**NaNO3 (R-3c): biaxial strain in the (0001) plane required for a given mean nearest-neighbour distance**

The question was at which biaxial strain in the (0001) plane the mean nearest-neighbour distance of NaNO3 (R-3c) would be 1.4788 Å, with a tolerance of 0.0008 Å. It was answered by runs with PET-OMAD-S in UPET. The available settings were limited to -2.4, -1.2, 0, +1.2 and +2.4 %, and no runs were made at other values.

The run at -1.2 % came first and gave 1.4817 Å.

The value so far was too high. Since stretching a crystal usually moves its atoms apart, the next run used -2.4 %, which gave 1.4785 Å.

This lay within the tolerance, and no further settings were tried.